The strain along [100] under uniaxial stress is varied until the calculated mean nearest-neighbour distance of W3MoS8 (Imm2) comes within 0.001 Å of 2.410 Å. All runs use optB88-vdW in CP2K 2026.2. The setting can take only the values -3, -2, -1 and 0 %, and no others are available for calculation.

The first run, at 0 %, gives 2.421 Å. At this stage the result was too high. It is known that stretching a crystal usually moves its atoms apart. Accordingly, the search moved to -1 %, where the calculated value was 2.417 Å.

The straight line through the two most recent points crosses the target at about -2.7 %. A run at -3 %, the nearest available setting, gives 2.407 Å. A straight line through the last two runs reaches the target at about -2.4 %. The nearest available setting, -2 %, gives 2.412 Å. The target value, 2.410 Å, falls between the results for -3 % and -2 %, which are neighbouring settings. Neither result lies within the tolerance, and the search therefore found no suitable setting. The setting -2 % comes closest, with 2.412 Å, and a linear estimate places the target near -2.4 %.

The runs described above are listed in the following table in the order in which they were carried out.

```
strain (%)  mean nearest-neighbour distance (Å)
0                                         2.421
-1                                        2.417
-3                                        2.407
-2                                        2.412
```